Among 14 crystals of space group C2/m, one with a band gap of 2.4 eV, within 0.2 eV, is wanted. The calculations are done with RPBE in GPAW 26.7.0, candidate by candidate. For the structure relaxation, PBE was used, which is not the method behind the values shown here.

The following table shows the known mean atomic mass of each candidate.

```
candidate     mean atomic mass (u)
CsRbSc2Se4                      78
PdTeSe                         104
Sc2Ge3Te3Se3                    84
Hf6TaB7                         95
MnSb4                          108
AlIn2Cu3O6                      45
Sr2NbSnO6                       48
ZnAl4CdO8                       30
Y2Si2O7                         31
YAl3O6                          27
AlInO3                          38
InAgSn2                        115
Lu2Si2O7                        47
Ba2LaNbS6                       70
```

For crystals of space group C2/m, a higher mean atomic mass has mostly gone together with a smaller band gap in earlier results, and this helps us decide which candidate to try. The first candidate is InAgSn2, with a band gap of 0.0 eV. The value falls short of the target, so we go to a lower mean atomic mass. For CsRbSc2Se4 (mean atomic mass 78 u), the result is 1.5 eV. The linear estimate from the last two results is a mean atomic mass of about 56 u. The closest remaining candidate is Sr2NbSnO6, with 48 u, and it yields 0.0 eV. The result for Sr2NbSnO6 moved away from the target, against the rule of thumb. So the mean atomic mass is not all that counts. The search goes on. Since the result is below the target, we look for a lower mean atomic mass. YAl3O6, at 27 u, gives 4.6 eV. Drawing a straight line through the previous two points, the target should be near a mean atomic mass of 37 u. The nearest remaining candidate is AlInO3, at 38 u, which gives 2.3 eV. This crystal is the one we were looking for, so the search ends after five runs.